I search 10 crystals of space group R3m for an effective electron mass of 0.39 mₑ, within 0.01 mₑ. Each candidate gets its own AK13 calculation in VASP. The geometries are those relaxed with r2SCAN, a separate step with another method.

Earlier calculations give the minimum direct gap for each candidate, listed below.

```
candidate    minimum direct gap (eV)
Ga3B2P5                         1.16
AlGa3InAs5                      0.96
AlGa3InN5                       1.47
AlGa3InP5                       2.04
B7Sb2As2P3                      1.57
ZnAlSbTe                        2.14
SiC                             4.01
Al7Sb2As2P3                     1.55
AlGa3InSb5                      0.38
AlGaIn2Sb4                      0.35
```

Among crystals of space group R3m, a larger minimum direct gap mostly goes with a larger effective electron mass, according to earlier results. That guides which candidate I try. AlGa3InP5 goes first, at 0.23 mₑ. That is too low, so I take a crystal with a larger minimum direct gap next: SiC, whose minimum direct gap is 4.01 eV. It gives 0.39 mₑ. This meets the target 0.39 mₑ within the tolerance, and the search ends with this crystal.